At which biaxial strain in the (100) plane does the band gap of ZrTi3O8 (Cm) reach 2.773 eV, within 0.005 eV? Calculations with PBE in the unnamed plane-wave code can answer this. Runs were possible at a fixed set of settings only. These were 0, +0.8, +1.6 and +2.4 %.

At +0.8 %, the calculation gives 2.789 eV. The result is above the target. We need a second point to learn the direction. At +2.4 %, we get 2.725 eV. Somewhere between +0.8 % and +2.4 % is the right setting. We test +1.6 % and get 2.762 eV. So the search stops here. The results for +0.8 % and +1.6 %, which are neighbours, enclose 2.773 eV. Still, neither is within the tolerance. The closer result belongs to +1.6 %: 2.762 eV. A straight line between the two would meet the target at about +1.27 %.